For LiScO2 (P4_12_12), the question was which thickness of a film with (001) faces would bring the band gap to 3.336 eV, within 0.010 eV. Runs with PBEsol in CP2K were made to settle it. The available settings were 4.9, 6.6, 8.2 and 9.9 Å, and no calculations were made between or beyond them.

The search started with a run at 9.9 Å, which gave 3.554 eV. With the first run at the end of the available range and its result too high, every remaining candidate lay on one side. We took 6.6 Å next and obtained 3.475 eV. The direction was right, though the step was too small. A run at 4.9 Å, further along, gave 3.342 eV. This met the target: at 4.9 Å the result was 3.342 eV.